Find the biaxial strain in the (010) plane for which the band gap of SnPbF4 (C222_1) equals 3.511 eV, within 0.005 eV. The calculations use r2SCAN and run in VASP. A calculation is possible at -2, -1, 0, +1 and +2 %, but at no other setting.

At 0 %, the first calculation gives 3.554 eV.

We are too high, but one run cannot show the way. The next run is at −1 %. It gives 3.522 eV.

Right direction, not far enough. Next is −2 %, which gives 3.495 eV.

No setting meets the tolerance. The target 3.511 eV falls between the results for −2 % and −1 %, which are neighbouring settings. The closer of the two is −1 %. It gives 3.522 eV. A linear estimate puts the target at about −1.4 %.